Among 10 films that contain selenium, we look for an ionisation energy of 5.7 eV within 0.1 eV. Candidates are run one after another, with PBEsol in GPAW. Earlier calculations provide the following values of band gap for the candidates.

| candidate | crystal structure | film | band gap (eV) |
|---|---|---|---|
| Ge3SnTe2Se2(010) | Cm | 6.2 Å | 0.5 |
| ZnCd2Te2Se(010) | Imm2 | 8.8 Å | 1.2 |
| CdPbSeS(11-20) | R3m | 6.3 Å | 1.6 |
| GeSn2Te2Se(11-20) | P3m1 | 8.5 Å | 0.5 |
| Zn3BeSeS3(11-20) | P3m1 | 7.5 Å | 2.7 |
| ZnSe(110) | – | 12 Å, Se at the surface | 1.7 |
| Ge2SnSe3(11-20) | P3m1 | 8.0 Å | 0.7 |
| Cd2TeSe(100) | Pmn2_1 | 6.7 Å | 1.5 |
| YInTeSe(11-20) | R3m | 8.4 Å | 0.8 |
| Sc2Sb2Te5Se(010) | Cm | 8.0 Å | 0.3 |

For films that contain selenium, those with a larger band gap mostly have a higher ionisation energy. We use this to choose the next candidate. The search begins with Ge2SnSe3(11-20). The result is 4.8 eV. Too low. Next is ZnSe(110), whose band gap is larger, at 1.7 eV. The result is 5.7 eV. This crystal is the one we were looking for.